Our goal here is an effective electron mass of 1.7 mₑ for C4S3Cl4 (P-1), within 0.1 mₑ. We vary the pressure and calculate each setting with HSE06+D3 in VASP 6.6.1. The settings we can actually compute are 0, 1, 2 and 3 GPa, and that is the full list.

We start at 2 GPa and get 1.2 mₑ.

That is too low, and one run doesn't tell us which way to go, so we try 0 GPa next, which gives 1.7 mₑ. At 0 GPa we get 1.7 mₑ, which meets the target of 1.7 mₑ, after two runs in all.